To establish the biaxial strain in the (001) plane at which the volume per atom of Si3Ge2SnC2 (Pmm2) equaled 17.083 Å³ to within 0.020 Å³, a series of GFN1-xTB calculations was run in tblite. Only the settings 0, +0.8, +1.6 and +2.4 % were available for the calculations.

The search began at +1.6 %, which gave 17.239 Å³. The value obtained so far was too high. Since stretching a crystal usually gives it more volume, the search moved to +0.8 %, which gave 17.144 Å³.

A linear estimate based on the last two runs gave about +0.29 %, and the next calculation was made at the nearest setting, 0 %. It gave 17.030 Å³. Between 0 % and +0.8 %, two adjacent settings, the result crossed the target of 17.083 Å³ without either value falling within the tolerance. The nearest result, 17.030 Å³, was obtained with 0 %. By linear interpolation, the target corresponded to about +0.37 %.